The question considered here is which share of Ge replaced by Sn brings the band gap of GeC (single layer) to 2.07 eV, to within 0.01 eV. It is answered by calculations in CP2K with PBE+D3(BJ). Runs were possible at 0, 25, 50, 75 and 100 % only, and the discussion below is confined to these settings.

Beginning at 0 %, the first run returns 2.10 eV. An extreme setting was chosen for the first run, and the result exceeds the target. Consequently the search is confined to one side of the range. The next run, at 50 %, returns 1.79 eV. Since the results at 0 % and 50 % bracket the target, an intermediate setting, 25 %, is chosen next. The result is 2.07 eV. This lies within the tolerance, and the search therefore ends after three runs.